**Search over pressure for a chosen lattice parameter c of Al4As2PN (R3m)**

For Al4As2PN (R3m), the pressure is varied until the lattice parameter c reaches 36.63 Å within 0.04 Å. Each run is a PET-OMAD-S calculation in UPET 0.3.1. At present, the runs are limited to 0, 3, 6 and 9 GPa.

At 0 GPa, the starting run gives 37.17 Å.

It is known that pressure usually shortens the lattice parameters. With the current value too high, the next setting is 6 GPa, and it gives 36.61 Å. Since this lies within the tolerance of the target, no further runs are needed.